The task is to find the strain along [0001] under uniaxial stress at which the mean nearest-neighbour distance of Mn2TeS (R-3m) reaches 2.596 Å, within 0.001 Å. Calculations with PET-OMat-S in UPET answer it. Only -2.4, -1.2, 0, +1.2 and +2.4 % can be used. Other settings are not available for runs.

The first run is at 0 %. It gives 2.602 Å. So far the result is too high. Since stretching a crystal usually moves its atoms apart, the search moves to -1.2 %. That run gives 2.597 Å. The result meets the target of 2.596 Å within the tolerance. The search stops after two runs.